Task: find the biaxial strain in the (0001) plane at which the band gap of Se (P3_221) reaches 0.44 eV, within 0.01 eV. Calculations use PBE+D3(BJ) in Quantum ESPRESSO 7.5. We can run at -1, -0.5, 0, +0.5 and +1 % and at no other setting.

Start at -0.5 %. Result: 0.41 eV. The result falls short. A second setting is needed to see the slope. At +0.5 % we get 0.50 eV. The last two points, joined by a straight line, hit the target near -0.17 %. Next run: 0 %. Result: 0.46 eV. The search ends without a match. -0.5 % and 0 % are neighbours, and their results bracket 0.44 eV. Both miss the tolerance. The closest is 0 % at 0.46 eV. Linear interpolation puts the target near -0.20 %.